Strain along [111] under uniaxial stress needed to reach a target uniaxial stress for LiZnN (half-Heusler)

At which strain along [111] under uniaxial stress does the uniaxial stress of LiZnN (half-Heusler) reach 1.7 GPa, within 0.2 GPa? Calculations with PBEsol in VASP answer this. At settings other than -1, -0.5, +0.5 and +1 %, no runs can be done.

A first calculation at +0.5 % returns 0.9 GPa. Next is +1 %, chosen because more stretching needs more tensile stress and the value so far is too low. It gives 1.8 GPa. This falls within the tolerance, so the search for 1.7 GPa ends with two runs.